Finding the biaxial strain in the (100) plane that gives HfTi2NbO8 (Pmmm) a target volume per atom

The aim is to find the biaxial strain in the (100) plane at which HfTi2NbO8 (Pmmm) has a volume per atom of 11.750 Å³ (tolerance 0.030 Å³). Calculations were run with PBE in Quantum ESPRESSO 7.5. The available settings are limited to -2, -1, 0, +1 and +2 %.

The search begins at 0 %, which yields 11.600 Å³. The current value is too low, and stretching a crystal usually gives it more volume. The search therefore continued with +1 %, which produced 11.750 Å³. The value is accepted, being within the tolerance, and the search ends.